Finding a crystal with a chosen volume per atom among crystals that contain silver

The task is to find, among 14 crystals that contain silver, a crystal with a volume per atom of 38.15 Å³ to within 0.70 Å³. Each candidate is calculated in turn with PET-OMAD-S+D3(BJ) in UPET 0.3.1.

The table below gives the known mean atomic mass of each candidate.

```
candidate	structure	mean atomic mass (u)
KAlAgF5	Pmmm	33.62
InAgW2O8	P2	59.86
Ca3Ag3Sb2As	P-62m	84.70
AlAgSeS	Cc	61.47
GaAg2BSe4	I-4	76.52
CsRbAgSbCl6	F-43m	66.07
CaMgAlAgS4	I-4	40.93
InCd2AgSe4	I-42m	95.42
Mg2AlAgS4	I-42m	38.96
AgCl	CsCl type	71.66
Ag2CO3	P2_1/m	45.96
GaAg2BTe2Se2	C2	88.68
LiGa2AgO4	P3m1	39.78
K2LuAgI6	Fm-3m	112.24
```

The choice of candidates was guided by earlier results for crystals that contain silver, in which a higher mean atomic mass mostly came with a larger volume per atom.

We begin with InCd2AgSe4, which gives 26.81 Å³. Since the result lies below the target, we turn to a crystal with a higher mean atomic mass, namely K2LuAgI6 (112.24 u), which yields 38.37 Å³. Its value matches the target of 38.15 Å³ within the tolerance, so this crystal is the one the search was looking for.